### Crystals that contain lead screened for a given effective electron mass

The question was which of 11 crystals that contain lead would give an effective electron mass of 1.049 mₑ, with a tolerance of 0.010 mₑ. Candidates were calculated one after the other with HSE06 in the unnamed plane-wave code. The band gap of each candidate was already known from earlier calculations and is listed below.

| candidate | structure | band gap (eV) |
|---|---|---|
| PbTe | rock salt | 1.18 |
| RePbF6 | R-3m | 3.59 |
| Hg3PbSe4 | P-43m | 0.78 |
| SiSnPb2P4 | I-4 | 0.42 |
| Hg3PbTe4 | P-43m | 0.40 |
| PbSe | rock salt | 0.78 |
| Pb2TeSe | P4/mmm | 0.53 |
| MgBePb2As4 | I-4 | 0.38 |
| HgPb3S4 | P-43m | 0.67 |
| SiPb2O4 | I4/mmm | 2.11 |
| Hg3PbS4 | P-43m | 1.19 |

Earlier results for crystals that contain lead showed that those with a larger band gap mostly had a larger effective electron mass, and this guided the choice of candidates.

We started with Pb2TeSe, which gave 0.148 mₑ. That was too low, so a crystal with a larger band gap came next: RePbF6, whose band gap was 3.59 eV. It gave 1.052 mₑ. That result matched 1.049 mₑ within the tolerance, so the search stopped after two runs.